Using r2SCAN in GPAW, we looked for the share of Ge replaced by Si at which the density of states near the Fermi level of Ge5Sn3 (R3) comes to 0.272 states/eV per atom, allowing a deviation of 0.005 states/eV per atom. The available runs are restricted to 0, 20, 60, 80 and 100 %, and intermediate settings were not computed.

The search began at 0 %, where the value is 0.293 states/eV per atom.

With the first run at an extreme setting giving too high a value, there was only one way to go, and 20 % was run next, giving 0.271 states/eV per atom.

With this the target of 0.272 states/eV per atom is met within the tolerance, and the search is complete.

An interpolation between the runs puts the point of exactly 0.272 states/eV per atom near 19.1 %.